I look among 10 crystals that contain vanadium for one with a density of states near the Fermi level of 0.507 states/eV per atom, within 0.050 states/eV per atom. Each candidate is calculated separately with WC in Elk. All calculations start from structures relaxed with another method, PBE. The mean atomic mass of each candidate is already known and listed below.

| candidate | mean atomic mass (u) |
|---|---|
| VW (Cmmm) | 117.39 |
| VAl (P4/mmm) | 38.96 |
| VH2 (fluorite) | 17.65 |
| V2Ni (antifluorite) | 53.53 |
| Ti3VSi4 (Pmmm) | 38.36 |
| VFe (CsCl type) | 53.39 |
| Hf2VWSi4 (Pmmm) | 88.01 |
| VRu (CsCl type) | 76.01 |
| NbVW2 (P2/m) | 127.88 |
| VB2 (P6/mmm) | 24.19 |

I choose the candidates using a trend from earlier results: among crystals that contain vanadium, the density of states near the Fermi level is mostly higher where the mean atomic mass is higher.

For Hf2VWSi4, the first candidate, I get a density of states near the Fermi level of 0.713 states/eV per atom.

The result is above the target. I therefore choose VRu, with a lower mean atomic mass of 76.01 u, and get 1.632 states/eV per atom.

With VRu I am further from the target than before, against the rule of thumb. Mean atomic mass is not all that matters here, and I keep searching. I need a lower value, so I go to a crystal with a lower mean atomic mass. For VH2, with 17.65 u, I get 0.478 states/eV per atom.

So this crystal is the one I wanted, and I stop here.